# KCl (rock salt) and share of Cl replaced by Br: a step-by-step search for a wanted density

This search asks which share of Cl replaced by Br gives KCl (rock salt) a density of 2.71 g/cm³, with a tolerance of 0.04 g/cm³. The answer comes from a series of calculations with PET-MAD-S 1.6 in UPET. Only 0, 25, 50, 75 and 100 % are available as settings for the runs, and any answer must be chosen from among them.

A first run at 0 % gives us 1.99 g/cm³. Since the first run sat at the edge of the available settings and its value was too low, all remaining candidates lie on one side. Of these, 50 % comes next, and it gives 2.39 g/cm³.

If we draw a straight line through the two most recent results, it meets the target near 90 %. We therefore run at 100 %, the closest available setting, and get 2.73 g/cm³. This is close enough to 2.71 g/cm³ to count as a match, so no further runs are needed. In total we made three runs.

All the runs from this walk-through are gathered in the next table, listed from first to last.

| share replaced (%) | density (g/cm³) |
|---|---|
| 0 | 1.99 |
| 50 | 2.39 |
| 100 | 2.73 |